**Selecting from crystals that contain molybdenum by density of states near the Fermi level**

This section looks for a crystal among 9 crystals that contain molybdenum whose density of states near the Fermi level is 1.00 states/eV per atom, within 0.04 states/eV per atom. Candidates are calculated one after another with r2SCAN+SOC in the unnamed code.

The following table lists the known mean atomic mass of each candidate.

| candidate | mean atomic mass (u) |
|---|---|
| RuMo (P-3m1) | 99 |
| Nb2Mo (I4/mmm) | 94 |
| TiMoSi4 (F222) | 43 |
| ZrMo3CN3 (P3m1) | 54 |
| V2Mo (I4/mmm) | 66 |
| NbMo3CN3 (P3m1) | 54 |
| Ti2Mo (I4/mmm) | 64 |
| MoSiC2 (R3m) | 37 |
| Hf2Mo (I4/mmm) | 151 |

Among crystals that contain molybdenum, a higher mean atomic mass has mostly gone with a higher density of states near the Fermi level in earlier results, and the search uses this as a guide. The first candidate is TiMoSi4, and its density of states near the Fermi level comes out as 0.30 states/eV per atom. With the result too low, Nb2Mo follows, having a higher mean atomic mass of 94 u. It gives 0.88 states/eV per atom. Following a straight line through the previous two results, a mean atomic mass of about 105 u should hit the target. The candidate nearest to that is RuMo (99 u), giving 0.99 states/eV per atom. This is the crystal that was looked for, so the search ends here.